### Finding the strain along [0001] under uniaxial stress that gives ZnHg6Te6Se (R3m) a chosen volume per atom

For ZnHg6Te6Se (R3m), we look for the strain along [0001] under uniaxial stress at which the volume per atom comes to 33.113 Å³, within 0.020 Å³. Each run is a calculation with PET-OMAD-S in UPET. Calculations are available only at the following settings: -1, 0, +1 and +2 %.

Our starting point is 0 %, which gives 32.868 Å³. The value so far is too low. Since stretching a crystal usually gives it more volume, the next setting should lie on the side this indicates, so we try +2 %. It gives 33.115 Å³. The search therefore ends after two runs, since the result is within the tolerance. An interpolation between the runs places a value of exactly 33.113 Å³ at roughly +1.98 %.